Which of 12 films with (111) faces has a work function of 4.07 eV, within 0.05 eV? The work function is calculated with r2SCAN in VASP 6.6.1 for one candidate at a time.

The mean nearest-neighbour distance of the candidates, as obtained in earlier calculations, is summarised in the following table.

| candidate | crystal structure | film | mean nearest-neighbour distance (Å) |
|---|---|---|---|
| Ni(111) | fcc | 10.2 Å | 2.45 |
| YSn3(111) | Cu3Au type | 10.7 Å | 3.15 |
| Al(111) | fcc | 14.0 Å | 2.82 |
| Ba(111) | fcc | 7.1 Å | 4.40 |
| Cu3Ag(111) | Cu3Au type | 6.4 Å | 2.57 |
| Al3Cu(111) | Cu3Au type | 6.7 Å | 2.68 |
| Ni3Ge(111) | Cu3Au type | 10.2 Å | 2.47 |
| Ga2Au(111) | antifluorite | 10.5 Å | 2.64 |
| TiNi3(111) | Cu3Au type | 6.2 Å | 2.49 |
| CoSi2(111) | fluorite | 9.2 Å | 2.29 |
| HgPt3(111) | Cu3Au type | 9.2 Å | 2.79 |
| TaRu3(111) | Cu3Au type | 4.5 Å | 2.56 |

Within films with (111) faces, earlier results link a larger mean nearest-neighbour distance to a smaller value of work function in most cases. The candidates are chosen accordingly. The first candidate is TiNi3(111), with a work function of 4.87 eV. To bring the value down, the next candidate is Al(111), with a larger mean nearest-neighbour distance of 2.82 Å. Its result is 4.05 eV. This crystal fulfils the condition, which concludes the search.